Here we look for the pressure at which the lattice parameter b of AlGa6SbAs6 (Cm) equals 4.016 Å, within 0.004 Å, based on PET-MAD-S 1.6 calculations in UPET. Runs are available only at the following settings: 0, 1, 2 and 4 GPa.

The first calculation is done at 0 GPa and comes out at 4.059 Å. Going to 2 GPa is the natural next step, because the value is too high and pressure usually shortens the lattice parameters. The run at 2 GPa gives 4.017 Å. That falls within the tolerance, which completes the search in two runs.